This entry tracks a search over pressure for InNi2 (P6_3/mmc). The target is a mean nearest-neighbour distance of 2.4821 Å within 0.0020 Å, and each run uses PET-OMAD-S in UPET. Only 0, 2, 4, 6 and 8 GPa are available as settings for the runs.

The search starts at 0 GPa, which gives 2.4964 Å. With the value too high and the fact that pressure usually brings the atoms closer together, 4 GPa is the next setting to run. It yields 2.4759 Å.

Drawing a straight line through the two latest results puts the target at about 2.8 GPa, so 2 GPa is used as the nearest available setting. Result: 2.4859 Å. Closing this search with no hit. Best result is 2.4859 Å from 2 GPa. The target, 2.4821 Å, falls between the results for the adjacent settings 2 GPa and 4 GPa, and a straight line between them would reach it near 2.8 GPa.

Below is the full list of runs, kept in the order in which they were done.

```
pressure (GPa)  mean nearest-neighbour distance (Å)
0                                            2.4964
4                                            2.4759
2                                            2.4859
```